Target mean nearest-neighbour distance of SiC (zinc blende) reached through the pressure

The pressure at which the mean nearest-neighbour distance of SiC (zinc blende) reaches 1.873 Å, within 0.002 Å, is sought by calculations with PBEsol in ABINIT 10.8.3. No settings other than 0, 5, 10 and 15 GPa were considered in the runs.

At 15 GPa, the first run yields 1.848 Å.

The result is too low, and pressure usually brings the atoms closer together. The next setting is therefore 5 GPa, for which 1.872 Å is obtained. The target of 1.873 Å is met within the tolerance, and the search is stopped.